# The lattice parameter a of VGaS4 (Cmmm) as a function of the pressure

For VGaS4 (Cmmm), the lattice parameter a depends on the pressure. The aim is a lattice parameter a of 7.72 Å, within 0.01 Å. We calculate it with PBEsol in VASP 6.6.1. Runs are possible at 0, 2.5, 5, 7.5 and 10 GPa, and at no other setting.

At 0 GPa, the starting point, the value is 7.84 Å. So far the result is too high. It is known that pressure usually shortens the lattice parameters. The search therefore moves to 2.5 GPa. The value there is 7.78 Å.

On a linear estimate, the target lies at about 5.0 GPa. The nearest setting we can use is 5 GPa. There the value is 7.72 Å. The target of 7.72 Å is thus met. The search required three runs.